Finding the pressure that gives Na (bcc) a chosen heat capacity at 300 K

In this part I wanted to find out at which pressure the heat capacity at 300 K of Na (bcc) reaches 24.47 J/(K·mol of atoms), within 0.05 J/(K·mol of atoms). To answer this I ran calculations with PBEsol in VASP. My calculations are limited to the settings 2, 4, 6 and 8 GPa.

I started at 6 GPa and got 24.62 J/(K·mol of atoms). Since the result was too high and a single run did not show the direction, I ran a second calculation at 4 GPa, which gave 24.84 J/(K·mol of atoms).

From a linear estimate based on the last two runs, the target should be at about 7.4 GPa. I ran the closest available setting, 8 GPa, and got 24.38 J/(K·mol of atoms). I found no setting that works. The neighbouring settings 6 GPa and 8 GPa give results on either side of 24.47 J/(K·mol of atoms), yet both are outside the tolerance. Of the two, 8 GPa comes closest with 24.38 J/(K·mol of atoms), and a linear estimate puts the target at about 7.3 GPa.

The table below lists all of my runs in the order I made them.

```
pressure (GPa)	isobaric heat capacity at 300 K (J/(K·mol of atoms))
6	24.62
4	24.84
8	24.38
```